The maximum zone-centre phonon frequency without LO shift of crystals of two elements: a targeted search

Which of 11 crystals of two elements has a maximum zone-centre phonon frequency without LO shift of 575.8 cm⁻¹, within 10.0 cm⁻¹? We answer this by calculating one candidate at a time with PET-OMat-S in UPET.

The following table gives, for each candidate, the volume per atom as found in earlier calculations.

```
candidate	structure	volume per atom (Å³)
NiS3	Pmmm	14.51
AlCu	R-3m	13.61
TiAl2	fluorite	19.90
Mn8N	Fm-3m	10.63
FeTe2	Pnnm	21.26
Co5Cu	P2/m	11.01
Ti2N	rutile	12.44
NbMn	R-3m	14.96
PtAs	NiAs type	18.28
FeP2	Pnnm	12.68
Ag2F	CdI2 type	15.46
```

The choice is guided by earlier results for crystals of two elements. In those, crystals with a larger volume per atom mostly show a lower maximum zone-centre phonon frequency without LO shift. The first calculation, for PtAs, gives 166.3 cm⁻¹. We are below the target and go to a smaller volume per atom: the calculation for Mn8N, with a volume per atom of 10.63 Å³, yields 580.1 cm⁻¹. This value matches the target of 575.8 cm⁻¹, so the crystal is the one sought, and we stop here.